This search determines the biaxial strain in the (100) plane that brings the band gap of AlGaAsP (Pmm2) to 1.702 eV (tolerance 0.009 eV). Each run is a DD-RSH-CAM calculation in VASP. All calculations used structures relaxed beforehand with PBEsol. Runs are available only at 0, +0.75, +1.5 and +2.25 %.

We begin at 0 % and obtain 1.880 eV. A run at one limit of the range gave a value that is too high. The search can only move inward from there. Next comes +1.5 %, with a result of 1.764 eV.

A linear estimate from the last two runs puts the target near +2.30 %. The closest setting available is +2.25 %, and it yields 1.707 eV. This is within the tolerance, and the search ends.